For InTlPN (R3m), we search for the pressure that brings the volume per atom to 20.4 Å³, accepting any result within 0.1 Å³. All runs use PET-MAD-S 1.6 in UPET. Runs are available at 0, 1.5, 3 and 6 GPa and at no other settings.

The search opens with a run at 0 GPa, which gives 21.1 Å³. The value obtained so far is too high. Since pressure lowers the volume per atom, the next run uses 3 GPa, which gives 20.4 Å³. The result is close enough to the target of 20.4 Å³, and no further runs are needed.